# Adjusting the pressure to obtain a target band gap for Cs2Pb2I3Cl3 (Pmm2)

The question addressed here was at which pressure the band gap of Cs2Pb2I3Cl3 (Pmm2) would equal 1.827 eV to within 0.007 eV. It was answered with PBE+rVV10L calculations in VASP. Before the properties were calculated, each structure had been relaxed at the PBE level. The grid of settings comprised 0, 0.5, 1 and 1.5 GPa only.

The initial setting was 1.5 GPa, giving 1.745 eV. Since the result from the extreme setting used first was too low, all remaining candidates lay on one side of it. The run with 1 GPa followed and yielded 1.781 eV. A linear estimate from the last two runs placed the target near 0.36 GPa, so the next run was made at 0.5 GPa, the closest available setting. It gave 1.825 eV. This was within the tolerance, and the search ended.